Target: an effective electron mass of 0.16 mₑ, within 0.01 mₑ. Candidates: 8 crystals that contain boron. Each is calculated in turn with PBEsol+D3(BJ) in GPAW 26.7.0. Relaxation of the structures was done earlier, with PBE+D3(BJ).

The table below gives the band gap of every candidate. These values come from earlier calculations.

```json
[
  {"candidate": "Al2GaBN4", "structure": "P-6m2", "band gap (eV)": 1.994},
  {"candidate": "InB7N8", "structure": "Cmm2", "band gap (eV)": 2.599},
  {"candidate": "B4PN3", "structure": "Imm2", "band gap (eV)": 0.362},
  {"candidate": "InBAsN", "structure": "P-6m2", "band gap (eV)": 0.640},
  {"candidate": "AlGa2B3N6", "structure": "Amm2", "band gap (eV)": 2.183},
  {"candidate": "CaB2I8", "structure": "P-3m1", "band gap (eV)": 1.260},
  {"candidate": "AlBAsN", "structure": "P-6m2", "band gap (eV)": 0.629},
  {"candidate": "CdB2I8", "structure": "P-3m1", "band gap (eV)": 0.693}
]
```

In earlier data on crystals that contain boron, candidates whose band gap is larger mostly also have an effective electron mass that is larger. The next pick relies on this.

The first candidate is InBAsN. Its effective electron mass is 0.18 mₑ. This is too high. The next candidate is AlBAsN, whose band gap is smaller, at 0.629 eV. It gives 0.16 mₑ. This crystal meets the target. Done.